This search goes through 15 crystals that contain magnesium looking for an effective electron mass of 0.160 mₑ within 0.020 mₑ. The effective electron mass of each candidate comes from a separate PBE calculation in Quantum ESPRESSO 7.5. From earlier calculations, the minimum direct gap of every candidate is already known:

```
candidate,structure,minimum direct gap (eV)
NaMgBO3,C2/c,3.6
BaMgC2O6,R-3m,4.2
MgSnN2,I-42d,1.0
MgSnC2N4,C2/m,1.1
MgSiO3,P2_1/c,4.7
Mg2ZnCdO4,P4mm,1.8
MgZn2CdO4,Cm,0.8
Mg4Al6SO12,I-43m,4.1
Mg2SnO4,Imma,2.6
LiMgAlF6,P-31c,7.6
Mg2Zn3SeS4,R3m,1.8
MgCd2Te2S,Imm2,0.9
MgPb2S3,P-3m1,0.8
Mg3HgS4,Cm,1.6
Mg4HfN4,P-43m,2.6
```

The search draws on a trend seen in earlier results for crystals that contain magnesium: a larger minimum direct gap mostly comes with a larger effective electron mass. The first candidate is Mg4Al6SO12, and its effective electron mass comes out at 0.391 mₑ. The result is above the target. Next is Mg2Zn3SeS4, whose minimum direct gap is smaller at 1.8 eV, and it comes out at 0.184 mₑ. A straight line through the last two results puts the target at a minimum direct gap of about 1.5 eV. Of the candidates left, Mg3HgS4 comes nearest with 1.6 eV, and it gives 0.209 mₑ. The rule of thumb did not hold for Mg3HgS4, whose result moved away from the target. So minimum direct gap alone does not decide it. We need to come down, so we try MgSnC2N4, whose minimum direct gap of 1.1 eV is smaller. The calculation gives 0.346 mₑ. With MgSnC2N4, the result moved away from the target. The minimum direct gap is a useful guide here, but not a complete one. We need to come down, so we try MgZn2CdO4, whose minimum direct gap of 0.8 eV is smaller. The calculation gives 0.166 mₑ. That matches 0.160 mₑ within the tolerance, so this crystal is the one, found after five runs.